The question is at which share of Sn replaced by Si the volume per atom of Ge11Sn5 (Pm) reaches 21.856 Å³, within 0.200 Å³. This can be answered with calculations using LDA in CP2K. The set of settings is fixed at 0, 40, 60, 80 and 100 %, and runs outside that set are not possible.

A first run at 40 % comes out at 23.514 Å³. Too high so far. To see which way the value moves, a second run at 0 % is needed, and it gives 25.216 Å³. A straight line through the last two runs reaches the target at about 79 %. The nearest available setting is 80 %, which gives 21.805 Å³. That counts as a match for the target, and the search is finished after three runs.